Determination of the biaxial strain in the (001) plane at which ZnTe (zinc blende) attains a specified maximum zone-centre phonon frequency without LO shift

At which biaxial strain in the (001) plane does the maximum zone-centre phonon frequency without LO shift of ZnTe (zinc blende) come to 167.63 cm⁻¹, to within 0.50 cm⁻¹? This is answered here by PBE calculations using GPAW 26.7.0. The available settings are restricted to -1.2, 0, +1.2 and +2.4 %.

The search is begun at 0 %, where 170.98 cm⁻¹ is found. The value is above the target, and the direction of change is not yet known, so -1.2 % is tried next. It gives 174.86 cm⁻¹. From a straight line through the two latest points, the target is expected at about +1.0 %. A run at +1.2 %, the nearest possible setting, gives 167.76 cm⁻¹. The target of 167.63 cm⁻¹ is thus reached within the tolerance, and the search ends here.